We want to find the biaxial strain in the (100) plane at which the volume per atom of LaScO3 (C2/m) comes to 16.132 Å³, to within 0.010 Å³, using r2SCAN calculations in VASP. We can run the calculation at -1.5, -1, -0.5 and 0 %, but not at settings between these values.

At 0 %, the starting point, the result is 16.305 Å³. Our current value was too high. Physics helps here: stretching a crystal usually gives it more volume. That fixes the side of the next setting, -0.5 %, and the run there gave 16.219 Å³.

Drawing a straight line through the last two results puts the target at roughly -1.01 %. The next run was therefore at -1 %, the nearest available setting, and gives 16.132 Å³. This lies close enough to the target value of 16.132 Å³, so no further runs are needed.